I look for a maximum atomic spin moment of 1.86 μB, within 0.10 μB, among 15 crystals that contain nickel. The calculations are done with rSCAN in VASP, one crystal at a time. The geometries used here come from an earlier relaxation with PBEsol, which is a different method.

I start from the density of states near the Fermi level of the candidates, which is known from earlier calculations:

```
candidate,structure,DOS within 0.2 eV of the Fermi level (states/eV per atom)
NiCu,C2,0.8
MnNiP,P-62m,0.6
CoNiSi,half-Heusler,1.2
Fe3Ni2,Fmmm,0.7
Co4NiRu3,Amm2,0.9
Fe2Ni2Pt,I4mm,0.6
MnNiRhSn,F-43m,0.7
Fe3NiN,Pm-3m,0.7
Fe4CoNi,Pm,0.6
MnNi2Sn,Heusler,0.5
Fe2CoNi2,I4mm,0.7
Fe3NiSb4,P2/m,0.8
NiCu,Pmmn,0.9
CoNiPt2,R3m,1.0
InCoNi,P3m1,0.7
```

I rely on a pattern seen earlier for crystals that contain nickel: those with a higher density of states near the Fermi level mostly show a smaller maximum atomic spin moment.

My first choice is Fe2CoNi2, with a result of 2.85 μB. Too high, then. I move to Co4NiRu3, whose density of states near the Fermi level is higher at 0.9 states/eV per atom, and get 1.82 μB. That is within the tolerance, so this is the crystal I was looking for.